Target mean nearest-neighbour distance of CoSi2 (fluorite) reached through the biaxial strain in the (110) plane

Calculations with LDA in SIESTA are used to find the biaxial strain in the (110) plane at which CoSi2 (fluorite) has a mean nearest-neighbour distance of 2.2922 Å, to within 0.0009 Å. No settings other than -1.6, -0.8, 0, +0.8 and +1.6 % were considered in the runs.

At 0 %, the first run yields 2.2881 Å. So far the value is too low. +0.8 % is tried next, since stretching a crystal usually moves its atoms apart. It gives 2.2904 Å. The target is estimated at about +1.43 % by a straight line through the last two points. A run at +1.6 %, the nearest available setting, gives 2.2926 Å. This result lies within the tolerance, so no further runs are made.